We're looking through 8 crystals of space group R-3m that contain fluorine for an elastic constant C12 of 76 GPa, with a tolerance of 1 GPa. The elastic constant C12 of each candidate is calculated with LDA in VASP as we go.

We can write down the formation energy for each candidate, since earlier calculations already give it:

```
candidate,formation energy (eV/atom)
AgBiF4,-2.05
NaPF4,-2.27
NaTlF4,-2.37
NaBiF4,-2.71
LiBiF4,-2.67
NaAsF4,-2.42
NaSbF4,-2.63
NaInF4,-2.82
```

So for crystals of space group R-3m that contain fluorine, earlier results say the formation energy and the elastic constant C12 mostly rise together. A higher formation energy tends to mean a higher elastic constant C12, and we pick on that basis. The search opens with NaSbF4, with an elastic constant C12 of 61 GPa. This undershoots. The search turns to NaPF4, whose formation energy is higher at -2.27 eV/atom. The result is 92 GPa. A straight line through the last two results puts the target at a formation energy of about -2.46 eV/atom. Of the candidates left, NaAsF4 is nearest, at -2.42 eV/atom, and gives 77 GPa. Finally, NaAsF4 comes out at 77 GPa, close enough to 76 GPa, and we stop after three runs.